# Target minimum direct gap for BN (zinc blende): a search over pressure

Question: what pressure gives BN (zinc blende) a minimum direct gap of 9.65 eV, within 0.02 eV? The runs below use r2SCAN as implemented in the unnamed code. I can run calculations only at the following settings: -2, -1, 0, 0.9, 4.5, 9, 15, 22.5 and 30 GPa.

The first run, at 0 GPa, gives 9.59 eV.

That is too low, and one run does not show which way to go, so I try 0.9 GPa. It gives 9.60 eV.

The linear estimate from the last two runs is about 5.40 GPa. I run the closest setting, 4.5 GPa, and get 9.64 eV.

It matches the target of 9.65 eV within the tolerance. Search complete.

For reference, I give the full list of runs in the order in which they were carried out.

\begin{tabular}{lr}
\hline
pressure (GPa) & minimum direct gap (eV) \\
\hline
0 & 9.59 \\
0.9 & 9.60 \\
4.5 & 9.64 \\
\hline
\end{tabular}